Picking a crystal by its in-plane Young's modulus from sheets that contain sulfur

Which of 15 sheets that contain sulfur has an in-plane Young's modulus of 51 N/m, within 2 N/m? We calculate the in-plane Young's modulus for one candidate at a time, with SevenNet-l3i5 in SevenNet 0.13.0.

Earlier calculations give the mean nearest-neighbour distance of each candidate:

```
candidate  mean nearest-neighbour distance (Å)
GaS                                      2.359
ReSeS                                    2.439
ZnAl2S4                                  2.271
BeAl2S4                                  2.252
GeSb2S4                                  2.658
PtS2                                     2.403
WSeS                                     2.467
MgAl2S4                                  2.274
VS2                                      2.355
NbS2                                     2.493
ZrHf2SeS5                                2.567
MoS2                                     2.417
Ti3SnS8                                  2.458
Bi2S3                                    2.800
Zr3SnS8                                  2.585
```

In earlier results for sheets that contain sulfur, the in-plane Young's modulus mostly falls as the mean nearest-neighbour distance rises, so a larger mean nearest-neighbour distance points to a lower in-plane Young's modulus. This guides our choice.

1. We start with MoS2. Its in-plane Young's modulus comes out as 91 N/m.
2. That is too high, so the next crystal should have a larger mean nearest-neighbour distance: Bi2S3, with 2.800 Å. It gives 50 N/m.

This crystal meets the target within the tolerance, and the search ends after two runs.